Dependence of the minimum direct gap of GaAlP2 (P3m1) on strain along [0001] under uniaxial stress

The question addressed here is at which strain along [0001] under uniaxial stress the minimum direct gap of GaAlP2 (P3m1) reaches 1.568 eV, within 0.004 eV. It is answered by PBE calculations in Quantum ESPRESSO. The available runs are restricted to -1.6, -0.8, 0, +0.8 and +1.6 %, and no intermediate settings can be computed.

The first run, at 0 %, gives 1.538 eV.
As the result is too low and its dependence on the setting is not yet known, a second run follows at +1.6 %, which yields 1.568 eV.
The target, 1.568 eV, is thus reached within the tolerance after two runs.